Searching crystals of space group Imm2 that contain selenium for a target density

Which of 11 crystals of space group Imm2 that contain selenium has a density of 4.823 g/cm³, within 0.200 g/cm³? We calculate the density for one candidate at a time with MACE-MPA-0+D3(BJ) in MACE.

The mean atomic mass of every candidate is already known and is listed below.

```json
[
  {"candidate": "Be3CdHgSe5", "mean atomic mass (u)": 73.49},
  {"candidate": "In2SeS2", "mean atomic mass (u)": 74.55},
  {"candidate": "Zn4CdTeSe4", "mean atomic mass (u)": 81.74},
  {"candidate": "Mo2TeSe3", "mean atomic mass (u)": 92.74},
  {"candidate": "W3MoSe8", "mean atomic mass (u)": 106.60},
  {"candidate": "Ga2SeS2", "mean atomic mass (u)": 56.51},
  {"candidate": "WMo3Se8", "mean atomic mass (u)": 91.95},
  {"candidate": "LaSc3Se6", "mean atomic mass (u)": 74.76},
  {"candidate": "Al2SeS2", "mean atomic mass (u)": 39.41},
  {"candidate": "Cd4Hg4TeSe4S3", "mean atomic mass (u)": 111.98},
  {"candidate": "WSeS", "mean atomic mass (u)": 98.29}
]
```

Within crystals of space group Imm2 that contain selenium, earlier results show that the density is mostly higher when the mean atomic mass is higher. Candidates are chosen with this in mind. Starting with Zn4CdTeSe4, we get 5.433 g/cm³. The value is too high. In2SeS2, with a lower mean atomic mass of 74.55 u, comes next and gives 4.569 g/cm³. Drawing a straight line through the last two results gives a mean atomic mass of about 76.66 u for the target. Next, then, is LaSc3Se6 (74.76 u), with 4.940 g/cm³. This is the crystal the search was looking for.